Locating the biaxial strain in the (0001) plane at which Mg3Al2O6 (R3m) attains a given density

The biaxial strain in the (0001) plane at which the density of Mg3Al2O6 (R3m) attains 3.151 g/cm³, within 0.006 g/cm³, was located by means of rigid-ion Morse calculations in LAMMPS. Runs are available at -1.6, -0.8, 0, +0.8 and +1.6 % and at no other settings.

The first run was performed at 0 % and gave 3.213 g/cm³.

The current result was too high, and given that stretching a crystal usually lowers its density, the appropriate next setting was +1.6 %. This run returned 3.151 g/cm³.

With this value inside the tolerance, the search was concluded.